At which biaxial strain in the (001) plane does the density of SrZn13 (Fm-3c) reach 7.485 g/cm³, within 0.020 g/cm³? This was determined by PBEsol calculations in VASP. Only the following settings can be computed: -3, -2, -1 and 0 %.

A first calculation at 0 % gives a value of 7.136 g/cm³. The result up to this point is too low. Given that stretching a crystal usually lowers its density, the setting -2 % is taken next, and it gives 7.363 g/cm³.

The last two runs, joined by a straight line, point to approximately -3.1 %. At -3 %, the closest available setting, the value is 7.475 g/cm³. The tolerance is satisfied with this run, which concludes the search after three runs.